To identify, among 12 films with (11-20) faces, a crystal with an electron affinity of 4.908 eV to within 0.060 eV, LDA calculations in SIESTA 5.4.2 are carried out for one candidate after another. The calculations start from structures that had been relaxed with r2SCAN.

Previous calculations provide the band gap for all of the candidates. These values are given below.

| candidate | crystal structure | film | band gap (eV) |
|---|---|---|---|
| ScInCu2O4(11-20) | P-3m1 | 8.1 Å | 0.59 |
| Ge4SnTe4Se(11-20) | R3m | 8.4 Å | 0.76 |
| ZnCdTe2(11-20) | P3m1 | 6.6 Å | 2.03 |
| ScInN2(11-20) | R-3m | 14.8 Å | 0.56 |
| SnPb4TeS4(11-20) | R3m | 4.2 Å | 1.30 |
| MgZn2Cd2Te5(11-20) | R3m | 8.9 Å | 1.79 |
| Ga2In3As5(11-20) | R3m | 4.2 Å | 1.60 |
| AlGa2SbAs2(11-20) | P3m1 | 6.2 Å | 0.25 |
| GeSnSeS(11-20) | R3m | 6.0 Å | 0.91 |
| InGaZnO4(11-20) | R3m | 8.2 Å | 1.46 |
| Al5SbAs3P(11-20) | R3m | 4.0 Å | 1.95 |
| YAlO3(11-20) | R-3c | 10.5 Å | 4.09 |

Earlier results for films with (11-20) faces show that those with a larger band gap mostly have a smaller electron affinity, and this guides the choice of candidate.

The calculation for ZnCdTe2(11-20), the first candidate, yields 3.645 eV. The value lies below the target, and AlGa2SbAs2(11-20), whose band gap of 0.25 eV is smaller, is tried next. The result is 4.876 eV. This is the crystal that was sought, and the search ends after two runs.